We look for a crystal among 14 crystals of space group R3c whose minimum direct gap is 1.13 eV, to within 0.10 eV. Each candidate is calculated in turn, using PBEsol in GPAW 26.7.0.

Earlier calculations give the volume per atom for every candidate. The following table lists them.

\begin{tabular}{lr}
\hline
candidate & volume per atom (Å³) \\
\hline
Ag3PS3 & 20.1 \\
MgGeSe3 & 22.3 \\
Li3BiS3 & 19.3 \\
Au3PS3 & 20.5 \\
HfZnO3 & 11.5 \\
NaTaS3 & 20.8 \\
LuAlO3 & 10.1 \\
Ag3BiO3 & 16.3 \\
AlBiO3 & 11.1 \\
SnPbO3 & 13.6 \\
ZnSiO3 & 8.5 \\
AlBiSe3 & 24.7 \\
CdSnO3 & 12.4 \\
Cu3AsSe3 & 18.6 \\
\hline
\end{tabular}

Earlier results for crystals of space group R3c show that those with a larger volume per atom mostly have a smaller minimum direct gap. This trend guides the choice of candidates.

First, Li3BiS3 is calculated. The result is 2.69 eV. The value is above the target. The next candidate needs a larger volume per atom. AlBiSe3 has 24.7 Å³ and gives 1.16 eV. The tolerance is met by this crystal. The search took two runs in total.